Search among crystals that contain potassium for a target band gap

We searched 15 crystals that contain potassium for one with a band gap of 1.91 eV (within 0.30 eV). Candidates were calculated one after another with mBJ in VASP. Before these calculations, all structures had already been relaxed with PBEsol.

We used the known mean atomic mass of the candidates, listed here.

| candidate | structure | mean atomic mass (u) |
|---|---|---|
| K2HgO2 | I4/mmm | 62 |
| K3Ta3B2O12 | P-62m | 44 |
| CsKPdF6 | F-43m | 44 |
| K3Na3Au6As4 | Cm | 104 |
| K3Sb | P6_3/mmc | 60 |
| KLiNb2O6 | R32 | 33 |
| K3FeF6 | Fm-3m | 29 |
| KIO3 | P2_1/m | 43 |
| Rb3KHg2O4 | Amm2 | 76 |
| KSn2BiO6 | P4/mmm | 58 |
| KMgF3 | cubic perovskite | 24 |
| RbKHgO2 | Cmcm | 71 |
| K3TaO8 | I-42m | 36 |
| K2GeF6 | P-3m1 | 29 |
| CsK2La3S6 | C2/m | 68 |

The choice followed earlier results for crystals that contain potassium, in which a higher mean atomic mass was mostly accompanied by a smaller band gap. First calculated was KIO3, with a band gap of 3.80 eV. This was too high, so a crystal with a higher mean atomic mass came next: K3Sb, whose mean atomic mass is 60 u. It gave 1.70 eV. The result was within the tolerance, and the search ended with this crystal.